# The transverse speed of sound of crystals that contain nickel: a targeted search

Calculations with MEAM in LAMMPS are used to identify which of 13 crystals that contain nickel has a transverse speed of sound of 2.923 km/s, within 0.030 km/s. The candidates are treated one at a time. Earlier calculations provide the mean nearest-neighbour distance for each candidate, as given in the following table.

| candidate | structure | mean nearest-neighbour distance (Å) |
|---|---|---|
| Al2CoNi | P2/m | 2.46 |
| FeCo7Ni8 | Fmmm | 2.49 |
| MnFeCoNi5 | Pmm2 | 2.51 |
| CoNi3 | I4/mmm | 2.50 |
| Fe2Co3Ni3 | Pmmm | 2.50 |
| MnFe2Ni9 | P-3m1 | 2.50 |
| Fe2Co2Ni | C2/m | 2.47 |
| MnFeCoNi | P2/m | 2.53 |
| Al2CoNi | Pmma | 2.46 |
| Ni4Pd | R-3m | 2.51 |
| MnCoNi6 | P4/mmm | 2.50 |
| MnNi4 | I4/mmm | 2.49 |
| MnFeNi6 | Fm-3m | 2.52 |

Within crystals that contain nickel, earlier results show a lower transverse speed of sound mostly accompanying a larger mean nearest-neighbour distance, which guides the selection.

1. A first calculation for Al2CoNi (P2/m) yields 3.798 km/s.
2. Since the value is too high, a candidate with a larger mean nearest-neighbour distance follows, namely MnFeCoNi with 2.53 Å. The calculation gives 2.800 km/s.
3. A straight line through the last two results puts the target at a mean nearest-neighbour distance of about 2.52 Å. MnFeNi6 comes nearest among those left, at 2.52 Å. It gives 2.970 km/s.

After three runs, no crystal satisfying the criterion has been found. The results obtained and the rule that directed the search indicate a mean nearest-neighbour distance in the range from 2.52 Å to 2.53 Å for the wanted crystal. No candidate that has not yet been tried lies in this range. The nearest value recorded is 2.970 km/s, for MnFeNi6.